Using PBEsol in Quantum ESPRESSO 7.5, we calculate the minimum direct gap of 8 films with (11-20) faces that contain sulfur one after the other until one of them comes within 0.050 eV of 2.160 eV.

We start from results that are already available. Earlier calculations give the following values of mean nearest-neighbour distance for the candidates.

```
candidate           crystal structure   film  mean nearest-neighbour distance (Å)
Zn2Cd3Se2S3(11-20)                R3m  4.1 Å                                2.356
Hg5Se2S3(11-20)                   R3m  6.4 Å                                2.513
CdPbS2(11-20)                    R-3m  6.0 Å                                2.591
Zn4HgS5(11-20)                    R3m  3.8 Å                                2.264
CdHgSeS(11-20)                    R3m  4.2 Å                                2.487
Cd5Se2S3(11-20)                   R3m  6.3 Å                                2.500
MgZn3HgS5(11-20)                  R3m  7.8 Å                                2.306
ZnBe3Se2S2(11-20)                 R3m  9.0 Å                                2.133
```

In films with (11-20) faces that contain sulfur, as earlier results show, the minimum direct gap mostly decreases as the mean nearest-neighbour distance becomes larger. This served as our guide in the search. For CdPbS2(11-20), the first candidate, the calculated minimum direct gap is 0.488 eV. Too low, so we move to a smaller mean nearest-neighbour distance. The candidate ZnBe3Se2S2(11-20) has 2.133 Å and gives 2.394 eV. Too high, so we move to a larger mean nearest-neighbour distance. The candidate Zn4HgS5(11-20) has 2.264 Å and gives 2.251 eV. A straight-line estimate through the latest two results gives a mean nearest-neighbour distance of about 2.347 Å. Of the candidates not yet calculated, Zn2Cd3Se2S3(11-20) lies nearest, at 2.356 Å, and yields 2.171 eV. This crystal is the one the search was after. Finding it took four runs in total.